Target: band gap of 5.31 eV, tolerance 0.20 eV. Candidates: 11 crystals that contain calcium. Method: HSE06@PBE. Program: GPAW. Calculations are made one candidate at a time. Prior to these calculations, all structures were relaxed with PBEsol.

Known values of mean atomic mass for all candidates:

| candidate | mean atomic mass (u) |
|---|---|
| BaCaS2 (R-3m) | 60.38 |
| SrCa2Zr2Nb2O12 (R-3m) | 38.32 |
| Ca3AsPO8 (R3m) | 27.24 |
| SrCa2F6 (P-3m1) | 31.31 |
| SrCaHfSnO6 (F-43m) | 52.09 |
| CaMgH4 (I4_1md) | 11.40 |
| CaPbS2 (P4/mmm) | 77.85 |
| SrCaH4C2Cl2O6 (Cm) | 20.17 |
| SrCaZr2O6 (P4/mmm) | 40.61 |
| Ca2Hf4ZnSnO12 (Immm) | 58.51 |
| Rb2Ca2SbAs (P4mm) | 74.63 |

Selection rule, valid for crystals that contain calcium: a higher mean atomic mass mostly indicates a smaller band gap, according to earlier results.

Run 1, BaCaS2: 3.00 eV. Since the value falls short of the target, the search moves to a lower mean atomic mass. SrCa2Zr2Nb2O12, at 38.32 u, gives 4.20 eV. A straight line through the last two results puts the target at a mean atomic mass of about 17.91 u. Of the remaining candidates, SrCaH4C2Cl2O6 (20.17 u) comes nearest. It gives 5.27 eV. The search is complete: the crystal sought has been identified after three runs.